This part asks at which share of Sn replaced by Ge the volume per atom of SnO2 (Pbcn) comes to 9.314 Å³, with a tolerance of 0.100 Å³. To answer this, calculations were run with rigid-ion Morse in LAMMPS. It should be kept in mind that runs are possible only at 0, 25, 50, 75 and 100 %.

A first run is made at 0 %, and it gives 11.848 Å³. Since the first result was too high and it came from the setting at the very end of the range, the search had to move in the only direction left. This led to 50 %, which gave 10.628 Å³.

The result is closer but still short of the target, so the next run is at 75 %, further in the same direction. It gives 9.944 Å³. The last two results suggest, using a straight line, that the target lies at about 98 %. The run at 100 %, the nearest available setting, gives 9.349 Å³. This is within the tolerance of the target, so the search ends here.